Which of 14 films that contain yttrium has an ionisation energy of 6.369 eV, within 0.100 eV? Candidates are calculated one by one with r2SCAN+rVV10 in the unnamed code. Mean nearest-neighbour distance of the candidates, from earlier calculations:

```
candidate        crystal structure                   film  mean nearest-neighbour distance (Å)
YScInN3(110)                  I4mm                  9.4 Å                                2.245
LaY4N5(11-20)                 R-3m                  7.0 Å                                2.235
YScIn2N4(11-20)                  –  7 Å, Y at the surface                                2.105
YTaO4(110)                    C2/c                 14.2 Å                                1.955
Y2Si2O7(110)                  C2/m                  5.4 Å                                1.728
Ba2YNbO6(110)                Fm-3m                  6.0 Å                                2.109
Y2ScGaN4(11-20)                R3m                  6.6 Å                                2.079
YVO4(101)                   I4_1/a                  9.1 Å                                1.797
LaY3O6(11-20)                 P3m1                  5.6 Å                                2.193
Y2O3(0001)                    R-3c                  5.1 Å                                2.104
YPtSb(110)            half-Heusler                  4.6 Å                                2.678
Y2ZnNiO6(11-20)                R-3                  8.1 Å                                1.936
YPO4(110)                 I4_1/amd                 12.2 Å                                1.665
YSc2In2N5(010)                Imm2                  9.2 Å                                2.261
```

Earlier results for films that contain yttrium show that a larger mean nearest-neighbour distance mostly comes with a lower ionisation energy. This guides the choice of candidate. First candidate: YScIn2N4(11-20). Ionisation energy: 4.254 eV. Result too low. Next candidate YVO4(101), mean nearest-neighbour distance 1.797 Å, smaller than before. Result 6.382 eV. Match found after two runs: this is the crystal that was sought.